## Locating a target electron affinity within a set of films that contain aluminium

We sought which of 10 films that contain aluminium has an electron affinity of 4.068 eV, within 0.080 eV, calculating the electron affinity one candidate at a time with PBE in VASP 6.6.1. All calculations were carried out on structures that had been relaxed beforehand using PBEsol. Earlier calculations provide the band gap for every candidate, as summarized below.

| candidate | crystal structure | film | band gap (eV) |
|---|---|---|---|
| Al2B3AsN6(11-20) | – | 8 Å, As at the surface | 2.6 |
| AlInO3(10-10) | P6_3/mmc | 11.3 Å | 1.4 |
| Al2O3(100) | C2/m | 17.2 Å | 4.3 |
| LiAlO2(001) | P4_12_12 | 9.4 Å | 3.9 |
| AlInP2(11-20) | R3m | 8.0 Å | 1.5 |
| Al2GaInP4(11-20) | R3m | 9.8 Å | 1.0 |
| AlAgTe2(11-20) | P3m1 | 6.6 Å | 0.5 |
| AlB2Sb2As(11-20) | P3m1 | 3.8 Å | 1.0 |
| AlInTeC(11-20) | R3m | 7.7 Å | 1.0 |
| AlH3(100) | Pnnm | 8.1 Å | 2.6 |

The choice among the candidates is guided by earlier results for films that contain aluminium, in which a larger band gap mostly came with a smaller electron affinity.

We began with AlH3(100), whose electron affinity comes out as 2.901 eV.

Since the result falls short of the target, we moved to a smaller band gap and calculated AlAgTe2(11-20) (0.5 eV), obtaining 4.605 eV.

Being too high, this led us to a candidate with a larger band gap, namely AlInP2(11-20) (1.5 eV), for which the calculation gives 4.079 eV.

Since this lies within the tolerance, this crystal is the one that was looked for, and three runs were needed in all.